The task is to identify, among 12 films that contain indium, a crystal whose electron affinity equals 4.94 eV within 0.05 eV. Calculations are performed with r2SCAN in VASP 6.6.1 for one candidate at a time. The following table lists the band gap of each candidate, as known from earlier calculations.

| candidate | crystal structure | film | band gap (eV) |
|---|---|---|---|
| Al2GaIn2P5(11-20) | R3m | 4.0 Å | 2.4 |
| GaIn3Te4(100) | I-42m | 12.4 Å | 0.5 |
| In3Sb2As(100) | I-4m2 | 6.8 Å | 0.4 |
| In2AsP(11-20) | R3m | 4.2 Å | 2.0 |
| In4CdP4Se(11-20) | R3m | 4.2 Å | 2.1 |
| AlGaIn3P5(11-20) | R3m | 6.1 Å | 0.9 |
| InN(10-10) | wurtzite | 15.3 Å | 0.3 |
| InI(001) | Cmcm | 11.7 Å | 2.1 |
| Ga2In2AsN3(11-20) | R3m | 3.5 Å | 2.0 |
| In3SbAsP(010) | Cm | 8.9 Å | 1.3 |
| Ga3InAs2P2(010) | Cm | 4.0 Å | 2.0 |
| Al2In3As3P2(010) | Cm | 8.3 Å | 1.6 |

For films that contain indium, earlier results indicate that a larger band gap mostly comes with a smaller electron affinity, so the next candidate is picked accordingly. The first candidate is In4CdP4Se(11-20), for which the electron affinity comes out as 3.53 eV. Because the last result is too low, we move to InN(10-10), whose band gap of 0.3 eV is smaller. The calculation yields 4.93 eV. That agrees with the target of 4.94 eV closely enough, so this is the crystal in question, and the search stops.